Search among crystals that contain aluminium for a target formation energy

Task: find which of 13 crystals that contain aluminium had a formation energy of -2.2954 eV/atom, within 0.1000 eV/atom. The formation energy was calculated with PBEsol in the unnamed plane-wave code, one candidate at a time.

Known from previous calculations, the mean nearest-neighbour distance of the candidates was as follows.

| candidate | structure | mean nearest-neighbour distance (Å) |
|---|---|---|
| Nb2Al3Ni | P6_3/mmc | 2.5503 |
| AlGa2AsN2 | C222_1 | 2.0332 |
| BaSrNbAlO6 | I4/mmm | 2.1037 |
| NbAl10W | P312 | 2.7555 |
| Y2ScAlO6 | R3 | 2.0187 |
| AlCu6Si | Pmm2 | 2.5200 |
| Al3FeNi4 | Cmmm | 2.4497 |
| Al3Fe4Ni | Cmmm | 2.4151 |
| Al2GaIn3N6 | P31m | 1.9601 |
| Al2Ga2GeO8 | C2/m | 1.8106 |
| Al4Co2RhRu | I4/mmm | 2.5002 |
| AlCuAg | half-Heusler | 2.5249 |
| Al2Ga3InSb6 | Cm | 2.6631 |

For crystals that contain aluminium, earlier results showed mean nearest-neighbour distance and formation energy rising together: where the mean nearest-neighbour distance was larger, the formation energy was mostly higher as well. The candidates were chosen accordingly.

Run 1 was on Al3FeNi4. The formation energy came to -0.4882 eV/atom. Since the value was too high, the next candidate needed a smaller mean nearest-neighbour distance. Al2GaIn3N6, at 1.9601 Å, was run and gave -0.4871 eV/atom. For Al2GaIn3N6, the result moved away from the target, against the expected trend. The mean nearest-neighbour distance alone did not settle it. The search was continued. Result too high. Moved to a smaller mean nearest-neighbour distance with Al2Ga2GeO8 (1.8106 Å): -2.3133 eV/atom. The value fell within the tolerance, so the search ended with this crystal.